The maximum zone-centre phonon frequency without LO shift of TaWAs2 (Pmm2) should reach 280 cm⁻¹ within 1 cm⁻¹. The biaxial strain in the (100) plane is varied to find the point. Method: r2SCAN, program: the unnamed code. The choice is limited to -3.6, -2.4, -1.2 and 0 %. Runs at other settings are not possible.

At 0 %, the first calculation gives 273 cm⁻¹. Run one was at an extreme setting. The value was below the target. Only one direction is left to search. −1.2 % was tried next. Result: 281 cm⁻¹. The value is within the tolerance. The target was 280 cm⁻¹. Runs made: two runs.